The share of O replaced by S giving a mean nearest-neighbour distance of 1.570 Å ± 0.020 Å for BPO4 (I-4) is sought. Runs are made with MACE-MPA-0 in MACE 0.3.16. No settings other than 0, 25, 50, 75 and 100 % can be run.

A first run at 75 % gives 1.730 Å.
This is too high. The direction is not known from one run, so a second run is made at 50 %. It gives 1.659 Å.
A straight line through the last two runs reaches the target at about 19 %. The nearest available setting, 25 %, gives 1.567 Å.
The result lies within the tolerance of the target, so the search was ended after three runs.